Finding a crystal with a given band gap among crystals of space group P1

Here is a search problem. Which of these 9 crystals of space group P1 has a band gap of 4.035 eV to within 0.100 eV? We answer it with the unnamed code at the r2SCAN level, one candidate after another.

The candidates and their known mean atomic mass are as follows.

| candidate | mean atomic mass (u) |
|---|---|
| LaYSiGeO7 | 40.0 |
| Ga4In2As3P3 | 68.9 |
| Al3Co8Si5 | 43.3 |
| TiGe3N4O2 | 35.4 |
| AlIn5SbAs3P2 | 84.1 |
| ScInSiGeO7 | 33.9 |
| TiSiGeSnO8 | 32.9 |
| Al2Ga3InAs4P2 | 61.6 |
| In2Se2S | 83.9 |

For crystals of space group P1, earlier results show the mean atomic mass and the band gap mostly moving in opposite directions, so a higher mean atomic mass suggests a smaller band gap. That guides our choice.

The first candidate is Al2Ga3InAs4P2. Its band gap comes out as 1.515 eV.

This is too low, so a crystal with a lower mean atomic mass is chosen next: ScInSiGeO7, with a mean atomic mass of 33.9 u. It gives 4.027 eV.

That matches the target of 4.035 eV, so the search ends with this crystal.